**Determination of the biaxial strain in the (010) plane at which KLaSn2O6 (Amm2) attains a specified minimum direct gap**

Calculations with PBE in VASP are used to establish the biaxial strain in the (010) plane that gives KLaSn2O6 (Amm2) a minimum direct gap of 1.91 eV, to within 0.03 eV. Calculations are available only at the settings -2, -1, 0, +1 and +2 %.

The search is begun at 0 %, where 1.67 eV is found. As the result is too low and a single run does not indicate the direction, a second calculation is performed at +1 %, yielding 1.49 eV. A straight line through the last two runs reaches the target at about −1.3 %. The nearest available setting, −1 %, gives 1.81 eV. From a straight line through the two latest points, the target is expected at about −1.6 %. A run at −2 %, the nearest possible setting, gives 1.93 eV. The result agrees with the target, 1.91 eV, to within the tolerance. The search is therefore stopped.